One at a time, 13 crystals that contain lead are calculated with PBEsol in VASP until one has an effective hole mass of 0.26 mₑ, within 0.04 mₑ. The table lists the minimum direct gap for each candidate, taken from earlier calculations.

```
candidate             structure  minimum direct gap (eV)
Cs2Pb2IBr2Cl3              Pmm2                      1.5
HfTi2Pb3O9                P-3m1                      2.2
NbGaPb2O6                P4/mmm                      1.1
Si3PbC4                    Amm2                      1.2
Cs2SnPbI6                  P4/m                      0.7
BaSrTiPbO6                F-43m                      1.8
Hg2Pb6Se5S3                  Pm                      0.8
ZrAl2PbO6                   R32                      2.8
PbGeO3                     C2/m                      1.5
Zr2HfPb3O9                 P3m1                      3.0
ZrTi2Pb3O9                   Cm                      2.5
CsPbBr3        cubic perovskite                      1.4
Si4PbC5                    P3m1                      1.1
```

Earlier results suggest a rule for crystals that contain lead. Those with a larger minimum direct gap mostly show a larger effective hole mass, and the next candidate is picked accordingly.

1. BaSrTiPbO6 is calculated first and gives 1.11 mₑ.
2. Too high. The next candidate should have a smaller minimum direct gap, so Cs2SnPbI6 (0.7 eV) is tried. It gives 0.12 mₑ.
3. A straight line through the two latest results meets the target at a minimum direct gap of about 0.9 eV. Hg2Pb6Se5S3 (0.8 eV) is the nearest still untried, and it gives 0.25 mₑ.

This crystal is the one sought. The search is complete after three runs.